Solution: choosing the biaxial strain in the (001) plane that gives GeSiC2 (P-4m2) its wanted volume per atom

Sought is the biaxial strain in the (001) plane that brings the volume per atom of GeSiC2 (P-4m2) to 11.11 Å³, to within 0.02 Å³, as calculated with PBE in VASP. Runs can be done only at -2.25, -1.5, -0.75 and 0 %.

To begin, 0 % is tried, giving 11.32 Å³. Here the value is too high. It is known that stretching a crystal usually gives it more volume, so −0.75 % is chosen next. The run gives 11.21 Å³. Next comes −1.5 %, the available setting nearest to −1.43 %, where a straight line through the last two runs reaches the target. It gives 11.10 Å³. With 11.10 Å³ at −1.5 %, the target of 11.11 Å³ is met after three runs.